This section searches 9 crystals of space group I-4m2 for one with an elastic constant C11 of 398 GPa. A deviation of 10 GPa is allowed. Each candidate is calculated separately with r2SCAN in the unnamed code. The next table shows one value per candidate. It is the volume per atom, taken from earlier calculations.

| candidate | volume per atom (Å³) |
|---|---|
| Si2Ge3Sn | 23.576 |
| ZrHfO4 | 14.182 |
| PdPtGe | 16.495 |
| ZrHfSe4 | 26.786 |
| In3Sb2P | 31.856 |
| Ti2Mo2CN | 12.643 |
| Si4SnC5 | 11.342 |
| AlGa2N3 | 11.050 |
| ZrHfS4 | 23.852 |

Earlier results for crystals of space group I-4m2 show a trend. Those with a larger volume per atom mostly have a lower elastic constant C11. We use this to guide the choice.

First, Si2Ge3Sn is calculated. The result is 150 GPa. The result falls short of the target. The next crystal needs a smaller volume per atom. AlGa2N3 fits this with 11.050 Å³. Its result is 397 GPa. The result lies within the tolerance. This crystal is the answer, found after two runs.